## On the share of Na replaced by K at which NaI (rock salt) attains a prescribed Debye temperature

To find the share of Na replaced by K that brings the Debye temperature of NaI (rock salt) to 136.36 K within 1.00 K, a series of PBEsol calculations was run in Quantum ESPRESSO. Calculations are, however, available only at 0, 25, 50, 75 and 100 %, so the answer must be drawn from these settings alone.

A first calculation at 100 % produces 132.32 K.

At the extreme setting tried first, the value came out too low. This leaves only the settings on one side of it, and of these 50 % is the next to be tried, yielding 142.81 K.

A linear estimate from the last two points places the target near 81 %, so the next run is at 75 %, the closest setting available. It gives 136.92 K.

This falls within the tolerance, and the search concludes after three runs.